**A search over single layers for a set electron affinity**

Which crystal has an electron affinity of 3.6 eV, within 0.1 eV? There are 11 single layers to choose from. We calculate the electron affinity for one at a time, with PBE+D4 in VASP 6.6.1.

Start with what is known. Earlier calculations give the following band gaps for the candidates.

```
candidate  band gap (eV)
GaInSeS              1.3
Bi2Se2S              1.0
InS                  1.9
InSe                 1.6
AgI                  2.1
Sb2Se3               0.6
Bi2Se3               0.9
Bi2S3                1.1
InTe                 1.6
As                   0.3
GaS                  2.6
```

To choose, we look at earlier results for single layers. There, a smaller electron affinity mostly goes with a larger band gap.

We start with InS. The result is 4.5 eV.

Too high. We move to a larger band gap and choose GaS (2.6 eV). This gives 3.7 eV.

This crystal is the one we were looking for.